Searching crystals that contain antimony for a given maximum zone-centre phonon frequency without LO shift

Find which of 10 crystals that contain antimony has a maximum zone-centre phonon frequency without LO shift within 10.00 cm⁻¹ of 340.16 cm⁻¹. Each candidate is calculated in turn, using PBEsol in the unnamed plane-wave code. The table gives the known mean atomic mass of each candidate.

```
candidate            mean atomic mass (u)
B7Sb2As2P3 (R3m)                       40
AlIn2SbP2 (Imm2)                       73
InAu4Sn2Sb (I4/mmm)                   158
Cs2LiSbI6 (Fm-3m)                     116
BiSb (R3m)                            165
K2SrCdSb2 (Pmc2_1)                     87
Al3SbAsP (Cm)                          51
Y4BiSbS4 (P4/mmm)                      81
In2SbCl (Pmn2_1)                       97
Al4SbAs2P (P3m1)                       51
```

Earlier results for crystals that contain antimony show that those with a higher mean atomic mass mostly have a lower maximum zone-centre phonon frequency without LO shift. This guides the choice.

Starting with InAu4Sn2Sb, the calculated maximum zone-centre phonon frequency without LO shift is 143.55 cm⁻¹. Too low. We therefore take In2SbCl, whose mean atomic mass is lower (97 u), and obtain 216.30 cm⁻¹. Too low, so AlIn2SbP2 is tried next, with its lower mean atomic mass of 73 u. Result: 367.14 cm⁻¹. From the last two results, a straight line places the target at about 77 u in mean atomic mass. We take Y4BiSbS4 (81 u) and obtain 339.54 cm⁻¹. This crystal therefore meets the requirement, which ends the search.